## Screening crystals that contain gallium for a specified elastic constant C13

The question is which of 13 crystals that contain gallium reaches an elastic constant C13 of 130.5 GPa to within 5.0 GPa. Candidates are calculated one after another with LDA in the unnamed plane-wave code. Values of formation energy from earlier calculations are given for all candidates in the table below.

| candidate | structure | formation energy (eV/atom) |
|---|---|---|
| GaInSeS | R3m | -0.57 |
| ScAl2GaO6 | R3 | -3.20 |
| ScAlGa2Se6 | R3 | -0.82 |
| AlGa2N3 | P3m1 | -1.08 |
| ScAlGa2S6 | R3 | -1.13 |
| KNaGa3 | I4/mmm | -0.14 |
| Y2ScGaN4 | R-3m | -1.60 |
| ScGaO3 | R-3 | -3.01 |
| ScGaIn2O6 | R3 | -2.42 |
| AlGaIn2O6 | P-6m2 | -2.32 |
| ScAlGa2O6 | R3 | -2.89 |
| Ga2AsP | R3m | -0.36 |
| AlGa4In3P8 | R3m | -0.33 |

Among crystals that contain gallium, earlier calculations indicate that a higher formation energy usually goes with a lower elastic constant C13, and the search is guided accordingly.

Candidate 1: ScAlGa2S6. Result: 64.4 GPa. The result falls short of the target. The next candidate therefore has a lower formation energy: ScGaIn2O6 (-2.42 eV/atom), which gives 131.1 GPa. This is the crystal that was sought, and the search ends.